## A target formation energy among crystals that contain cadmium

Which of 14 crystals that contain cadmium reaches a formation energy of -0.5202 eV/atom, within 0.0400 eV/atom, is settled by calculation. With PBEsol in the unnamed code, the candidates are treated one at a time.

Earlier calculations give the mean nearest-neighbour distance of every candidate. These values are collected in the following table.

```
candidate           mean nearest-neighbour distance (Å)
MgCd2Te3 (Pm)                                     2.796
SrCaCd4P4 (C2/m)                                  2.680
CdCu2SiSeS3 (Cm)                                  2.246
CaCdSn2P4 (I-4)                                   2.553
Mg2Cd2HgTeSe4 (C2)                                2.612
ZnBe2CdTeSe3 (Cm)                                 2.328
Mg4ZnCd3Te8 (R3m)                                 2.742
Zn3CdO4 (P-4m2)                                   1.999
MnCdTeSe (Cm)                                     2.555
MgCd4O5 (Cm)                                      2.100
Cd5Se4S (R3m)                                     2.598
Mg2ZnCdO4 (P3m1)                                  1.992
Mg2Zn2CdS5 (Imm2)                                 2.394
CdCu2SnO4 (P-3m1)                                 1.894
```

Among crystals that contain cadmium, a larger mean nearest-neighbour distance has mostly gone together with a higher formation energy in earlier results, and the search makes use of this. The search starts with Mg4ZnCd3Te8. Its formation energy is -0.5962 eV/atom. To bring the value up, we move to a larger mean nearest-neighbour distance and take MgCd2Te3, at 2.796 Å. The calculation gives -0.5264 eV/atom. With this, the crystal that matches the target of -0.5202 eV/atom has been found.